# Protocol: the strain along [010] under uniaxial stress needed for a target volume per atom of Cu2AgSn (Pm)

I want to find the strain along [010] under uniaxial stress at which Cu2AgSn (Pm) has a volume per atom of 15.699 Å³, within 0.006 Å³. For this, I run PET-MAD-S 1.6 calculations in UPET 0.3.1. My calculations are restricted to the settings -1.6, -0.8, 0, +0.8 and +1.6 %, so I cannot evaluate any value in between.

I begin with a run at 0 % and obtain 15.732 Å³. The last run left the value too high. Given that stretching a crystal usually gives it more volume, the next setting should be -0.8 %. With it I get 15.701 Å³. That meets the target of 15.699 Å³ within the tolerance, and the search ends after two runs.